Target: a volume per atom of 13.581 Å³ for Ta2O5 (Cmmm), within 0.040 Å³. The biaxial strain in the (010) plane is varied, and each run is calculated with PET-MAD-S 1.6 in UPET 0.3.1. Only the settings -1.2, 0, +1.2 and +2.4 % are accessible to the calculations.

Starting at 0 %, the result is 13.784 Å³. As the value is too high and stretching a crystal usually gives it more volume, the next run uses -1.2 %. The result is 13.556 Å³. This is within tolerance of the target, 13.581 Å³, and the search ends after two runs. Between the runs, the interpolated setting for exactly 13.581 Å³ is about -1.07 %.